In this search, the setting that changes is the biaxial strain in the (001) plane, and the goal is a density of 6.201 g/cm³ for YCd4PO4 (P4/mmm), within 0.010 g/cm³. All runs use r2SCAN in the unnamed code. It helps to keep in mind that the calculations cover just 0, +0.8, +1.6 and +2.4 %, and nothing beyond these settings.

At +0.8 %, the starting point, the result is 6.337 g/cm³. It is known that stretching a crystal usually lowers its density. Because the result obtained so far is too high, the next run uses +2.4 %, and it yields 6.201 g/cm³. This is close enough to the target of 6.201 g/cm³, so the search stops after two runs.